**Tuning the minimum direct gap of CdSe (wurtzite) by thickness of a film with (10-10) faces**

This search determines the thickness of a film with (10-10) faces that brings the minimum direct gap of CdSe (wurtzite) to 1.316 eV, within 0.040 eV. Calculations use PBEsol and are performed in VASP. Prior to these calculations, all structures were relaxed with PBE. Runs are available only at the following settings: 3.8, 7.6, 11.4 and 15.2 Å.

Starting at 15.2 Å, the result is 0.948 eV. First run: boundary setting, value too low. Consequently only one direction is open. The next run, with 7.6 Å, returns 1.291 eV. This value lies within the tolerance around the target of 1.316 eV, so the search stops here.